For LiPN2 (I-42d), the minimum direct gap is to be brought to 4.15 eV within 0.02 eV by choosing the pressure. Runs use PBEsol in VASP. The choice is restricted to 0, 5, 10, 15 and 20 GPa.

First run at 0 GPa: the result is 4.50 eV.

The first run used the setting at one end of the range, and its value was too high. Only settings on one side remain, so 10 GPa is next. It gives 4.31 eV.

On a linear estimate the target lies at about 18.4 GPa. The nearest setting that can be used is 20 GPa. It gives 4.14 eV.

This is close enough, and the search ends.